### Matching a set degree of spin polarisation near the Fermi level: survey of crystals that contain oxygen

We require a crystal, from 11 crystals that contain oxygen, whose degree of spin polarisation near the Fermi level is 65.84 % (tolerance 2.00 %). Each candidate is calculated in turn with SIESTA 5.4.2 at the PW91 level. Before these calculations, all structures had been relaxed using PBE. The mean atomic mass of each candidate is already known and is listed below.

| candidate | mean atomic mass (u) |
|---|---|
| MnFeSb2O6 (R3) | 45.0 |
| La2CoO4 (I4/mmm) | 57.2 |
| VO2 (rutile) | 27.6 |
| BaSrMgReO6 (F-43m) | 53.1 |
| Ba2NbRuO6 (P4/mmm) | 56.5 |
| TiVO4 (Cmmm) | 27.1 |
| MnFeBi2O6 (P4/mmm) | 62.5 |
| LiNiO2 (R-3m) | 24.4 |
| Ca2NbRuO6 (P4/mmm) | 37.0 |
| BaHfTi2O6 (R32) | 50.8 |
| TiTaPb2O6 (P4/mmm) | 73.9 |

Past results for crystals that contain oxygen suggest that a higher mean atomic mass mostly means a lower degree of spin polarisation near the Fermi level, and this is used to guide the search.

1. Starting with BaSrMgReO6, the degree of spin polarisation near the Fermi level comes out at 77.24 %.
2. The value exceeds the target. We therefore moved to La2CoO4, whose mean atomic mass is higher at 57.2 u, and obtained 66.26 %.

The result lies within tolerance of the target of 65.84 %, so the search closes with this crystal.